# Finding the biaxial strain in the (111) plane at which GeFe2O4 (spinel) has the wanted mean nearest-neighbour distance

Using PET-OMat-S in UPET 0.3.1, we search for the biaxial strain in the (111) plane that brings the mean nearest-neighbour distance of GeFe2O4 (spinel) to 1.9006 Å, accepting any result within 0.0010 Å. We can run the calculation at -3, -2, -1 and 0 %, but not at settings between these values.

The first run, at 0 %, gives 1.9042 Å. Our current value was too high. Physics helps here: stretching a crystal usually moves its atoms apart. That fixes the side of the next setting, -2 %, and the run there gave 1.8909 Å.

The last two runs define a straight line that crosses the target at about -0.5 %. At -1 %, the closest setting we can use, the result is 1.8979 Å. The target of 1.9006 Å lies between the results for -1 % and 0 %, which are neighbouring settings, but neither result falls within the tolerance. The closest is -1 %, at 1.8979 Å. A straight line between the two results reaches the target at about -0.6 %.